Locating a wanted effective electron mass among crystals of space group P2/m that contain sulfur

The effective electron mass of 9 crystals of space group P2/m that contain sulfur is calculated one by one with r2SCAN+D3(BJ) in VASP 6.6.1 until one comes within 0.010 mₑ of 0.473 mₑ. Earlier calculations provide the band gap for every candidate, as listed in the table.

```
candidate  band gap (eV)
In4Se3S3            0.50
ZrPtS4              0.90
Bi4Te4SeS           0.57
PtSnS4              1.21
Al4Se3S3            1.03
HfPtS4              0.98
PtSnSe2S2           0.92
Sb4Se3S3            0.32
ZrSn3S8             0.89
```

For crystals of space group P2/m that contain sulfur, earlier results indicate that the band gap and the effective electron mass tend to rise together: a larger band gap mostly means a larger effective electron mass. The choice of candidates follows this.

Starting with Sb4Se3S3, the calculation gives 0.193 mₑ. With the value too low, a candidate with a larger band gap follows. ZrPtS4, whose band gap is 0.90 eV, gives 0.450 mₑ. According to a straight line through the last two results, a band gap of about 0.95 eV should meet the target. The closest of the remaining crystals is PtSnSe2S2, with 0.92 eV, which gives 0.569 mₑ. The search stops without a match. Based on the values obtained so far, a suitable crystal would need a band gap from 0.90 eV to 0.92 eV, and no remaining candidate has one in that range. Of the crystals computed, ZrPtS4 came nearest, with 0.450 mₑ.